## Finding the pressure that gives AlWMo (Imm2) a chosen volume per atom

The target is a volume per atom of 15.690 Å³ for AlWMo (Imm2), within 0.050 Å³, and the variable to adjust is the pressure. Each run was a calculation with PET-OMat-S in UPET 0.3.1. Only a fixed set of settings was available for the calculations, namely 0, 4, 8 and 16 GPa, so the answer has to be one of these.

The search began with a run at 4 GPa, giving 15.400 Å³.

It is known that pressure lowers the volume per atom. As the result up to this point was too low, this pointed towards 0 GPa, which gave 15.687 Å³. The result is within the tolerance of the target, so the search finished after two runs.